Among 13 crystals of space group P2/m, we look for a mean nearest-neighbour distance of 2.257 Å, within 0.040 Å. Calculations with RPBE in SIESTA handle one candidate at a time. The following table lists the known mean atomic mass of each candidate:

| candidate | mean atomic mass (u) |
|---|---|
| VAlCd4O8 | 46.8 |
| VAlCu4O8 | 32.9 |
| LaAlInAu3 | 145.3 |
| LaAlGaAu3 | 137.8 |
| SrCaAl4Si4 | 34.8 |
| LaAlAu3Si | 130.8 |
| LaAlAu3Ge | 138.2 |
| Y2ScAlN4 | 38.2 |
| ZrW2Mo | 138.7 |
| Y2ScInN4 | 49.2 |
| BaSrZrHfO6 | 59.1 |
| TaWMo2 | 139.2 |
| VZn4AlO8 | 33.4 |

For crystals of space group P2/m, the mean atomic mass and the mean nearest-neighbour distance tend to rise together. Earlier results show that a higher mean atomic mass mostly means a larger mean nearest-neighbour distance. The search follows that hint.

First up is VAlCu4O8, with a result of 1.934 Å.

This is below the target. A candidate with a higher mean atomic mass should help, and BaSrZrHfO6 has one, at 59.1 u. Its result is 2.257 Å.

This crystal is the one the search was looking for.